Among 12 crystals that contain zinc, one is sought whose effective electron mass equals 0.23 mₑ to within 0.01 mₑ. Calculations with r2SCAN in the unnamed code are made for a single candidate at a time. The candidates and their minimum direct gap, as obtained in earlier calculations, are tabulated below.

```
candidate      structure  minimum direct gap (eV)
Zn2CdHgSe4           R3m                     0.52
ZnAlTlO4             R3m                     1.38
Zn2CdTe2Se            Cm                     1.23
MgZnCd2O4           Amm2                     0.85
ZnBeTe2            I-42d                     2.48
Zn2CdSn3Se3S3       P31m                     1.19
MgZn2Cd2Te5          R3m                     1.30
ZnCd2Se3            Imm2                     1.19
MgZn2Te3            Imm2                     2.12
La2ZnSiO6            R-3                     4.80
Zn5CdTe6            P31m                     1.65
MgZn3Se4              Cm                     2.10
```

Among crystals that contain zinc, a larger minimum direct gap has mostly gone with a larger effective electron mass in earlier results. This trend is used to choose which candidate to try.

The search starts with ZnCd2Se3, which gives 0.10 mₑ. With the value below the target, a candidate with a larger minimum direct gap is needed, and Zn5CdTe6 (1.65 eV) gives 0.11 mₑ. The result lies below the target. The next choice, MgZn2Te3, has a larger minimum direct gap of 2.12 eV and gives 0.14 mₑ. The value falls short of the target, so the next candidate should have a larger minimum direct gap. ZnBeTe2, at 2.48 eV, gives 0.35 mₑ. No crystal meeting the requirement was identified. The results gathered so far, together with the selection rule, indicate a minimum direct gap in the range 2.12 eV to 2.48 eV. There is no untried candidate in that range. Of the crystals examined, MgZn2Te3 came nearest, at 0.14 mₑ.